## Search for a target minimum direct gap among crystals that contain hafnium

I go through 10 crystals that contain hafnium one by one, calculating the minimum direct gap with revPBE in SIESTA 5.4.2, until one is within 0.1 eV of 0.4 eV. Structure relaxation was done earlier, with PBEsol. Known mean atomic mass of each candidate:

\begin{tabular}{lrr}
\hline
candidate & structure & mean atomic mass (u) \\
\hline
ZrHf3S8 & Pmm2 & 73.6 \\
HfSiO4 & P4/nbm & 45.1 \\
HfGe2N4 & R3m & 54.3 \\
BaHfAl2O6 & I-42m & 46.6 \\
ZrHf3Se8 & Pmm2 & 104.9 \\
BaSrHf2O6 & P4/mmm & 67.8 \\
ZrHfSi2O8 & I-4 & 37.8 \\
Hf2SN2 & P6\_3/mmc & 83.4 \\
Sr2HfPbO6 & P4/mmm & 65.7 \\
ZrHf3O8 & Pmm2 & 62.9 \\
\hline
\end{tabular}

In earlier results for crystals that contain hafnium, mean atomic masses and minimum direct gaps mostly move in opposite directions, a higher mean atomic mass with a smaller minimum direct gap. That guides which candidate I try.

For ZrHf3O8, the first candidate, the minimum direct gap is 4.5 eV. Too high. I switch to a higher mean atomic mass, choosing ZrHf3Se8 at 104.9 u: 0.4 eV. This is the crystal I was looking for, and the search ends after two runs.